The strain along [010] under uniaxial stress at which GeSe (Pnma) reaches a given transverse strain

Search for the strain along [010] under uniaxial stress that brings the transverse strain of GeSe (Pnma) to -0.489 %, within 0.050 %. The values are calculated with r2SCAN+rVV10 in the unnamed plane-wave code. The calculations can be done at -1, -0.5, +0.5 and +1 % and at no other setting.

First run: +0.5 %, giving -0.240 %. Because a crystal that is stretched in one direction usually shrinks across it and the current value is too high, the next setting to try is +1 %. This yields -0.456 %. The result is close enough to the target -0.489 %. No further run is needed.